### Searching over the strain along [100] under uniaxial stress for a chosen density of ZrSe3 (P2_1/m)

To find the strain along [100] under uniaxial stress at which the density of ZrSe3 (P2_1/m) comes to 5.62 g/cm³ (within 0.01 g/cm³), I ran r2SCAN+D3(BJ) calculations in VASP. The available runs are at -0.75, 0, +0.75 and +1.5 %, and computing at any other setting was not possible.

At 0 %, the first calculation comes out at 5.69 g/cm³.

Given that stretching a crystal usually lowers its density and that the result is too high, +1.5 % is next. That run returned 5.63 g/cm³. That is within tolerance of the target, so the search stops here.